## The share of In replaced by Al needed for a chosen lattice parameter b in GaIn3P4 (Pm)

The question is at which share of In replaced by Al the lattice parameter b of GaIn3P4 (Pm) reaches 4.0762 Å, within 0.0100 Å. We answer it with r2SCAN calculations in the unnamed plane-wave code. Any run has to use one of 0, 33.3, 66.7 and 100 %. Settings in between are not available.

Run one, at 100 %: 3.8629 Å. The first run used a setting at the end of the range. Its result was too low. Only settings on one side remain. The next run uses 33.3 %. It gives 3.9978 Å.

We moved toward the target but not far enough. The next run, at 0 %, gives 4.0820 Å. This is close enough to 4.0762 Å, within the tolerance. The search ends after three runs.